We search 13 crystals that contain indium for a formation energy of -2.23 eV/atom, allowing 0.09 eV/atom either way. One candidate at a time, the formation energy is calculated with MACE-MPA-0 in MACE 0.3.16. The table below gives the mean nearest-neighbour distance for each candidate, taken from earlier calculations.

<table>
<tr><th>candidate</th><th>structure</th><th>mean nearest-neighbour distance (Å)</th></tr>
<tr><td>Al5InAs5P</td><td>Cm</td><td>2.4642</td></tr>
<tr><td>YInO3</td><td>P3m1</td><td>2.2393</td></tr>
<tr><td>InP3O9</td><td>Cc</td><td>1.5713</td></tr>
<tr><td>AlInAg2Te4</td><td>P222_1</td><td>2.7468</td></tr>
<tr><td>CsInO2</td><td>P6_3/mmc</td><td>2.4750</td></tr>
<tr><td>InAgSi2O6</td><td>I-42m</td><td>1.9410</td></tr>
<tr><td>Li2InNi</td><td>F-43m</td><td>2.6957</td></tr>
<tr><td>In2SeS</td><td>P4/nmm</td><td>2.8280</td></tr>
<tr><td>GaIn3Sb4</td><td>R3m</td><td>2.7964</td></tr>
<tr><td>In2CdGeBi4</td><td>I-42m</td><td>2.8496</td></tr>
<tr><td>GaIn2SbN4</td><td>P3m1</td><td>2.1221</td></tr>
<tr><td>ScAl2InS6</td><td>R3</td><td>2.4547</td></tr>
<tr><td>AlInAsP</td><td>Pm</td><td>2.4559</td></tr>
</table>

Among crystals that contain indium, a larger mean nearest-neighbour distance usually goes with a higher formation energy, according to earlier results. This helps us decide which candidate to try next. We begin with Li2InNi, which gives -0.21 eV/atom. The result is above the target. We therefore move to a smaller mean nearest-neighbour distance and try InAgSi2O6 (1.9410 Å), which gives -1.79 eV/atom. That is too high, so next we take a crystal with a smaller mean nearest-neighbour distance: InP3O9, whose mean nearest-neighbour distance is 1.5713 Å. It gives -2.25 eV/atom. This is the crystal that meets the target, found after three runs.